A target minimum direct gap among crystals that contain tellurium

Which of 9 crystals that contain tellurium has a minimum direct gap of 2.05 eV, within 0.08 eV? To find out, we calculate the minimum direct gap with G0W0@PBE in VASP for one candidate after another. The structures used here are not relaxed with the same method. They were relaxed earlier with PBEsol.

The following table lists the known mean atomic mass of each candidate.

```
candidate	structure	mean atomic mass (u)
Ge3SnTe4	Cm	106
In2Te5	I4/m	124
Cd2TeS	P-4m2	96
LiAlTe2	R3m	72
ZnCdTeSe	R3m	96
Mg4TeS3	P3m1	40
LiInTe2	I-42d	94
TlBiTeSe	R3m	155
AlGaIn2Te6	P1	109
```

We rely on a trend seen in earlier results for crystals that contain tellurium. Those with a higher mean atomic mass mostly have a smaller minimum direct gap.

1. For the first candidate, Ge3SnTe4, the minimum direct gap comes out as 0.35 eV.
2. The value lies below the target. The next candidate, Mg4TeS3, has a lower mean atomic mass of 40 u and yields 2.77 eV.
3. The last two results, joined by a straight line, suggest a mean atomic mass of about 60 u. Among those left, LiAlTe2 (72 u) is closest. The result is 1.59 eV.

No candidate was found. Going by the results collected and the rule used to choose candidates, a crystal that meets the target would have a mean atomic mass between 40 u and 72 u. None of the candidates still untried falls there. The best result, 1.59 eV, belongs to LiAlTe2.